Calculations with r2SCAN in VASP 6.6.1 were used to find the strain along [010] under uniaxial stress that brings the volume per atom of Mg3FeSi2O8 (Pmc2_1) to 10.515 Å³ within 0.006 Å³. Within this data set, the setting takes the values 0, +0.75, +1.5 and +2.25 % only.

Starting at 0 %, the calculation gives 10.442 Å³. The result is too low. The side of the next step is fixed by the fact that stretching a crystal usually gives it more volume, and the run at +0.75 % gave 10.479 Å³.

The last two results, connected by a straight line, meet the target at about +1.48 %. At +1.5 %, the closest available setting, the result is 10.517 Å³. This is within the tolerance, and the search ends after three runs.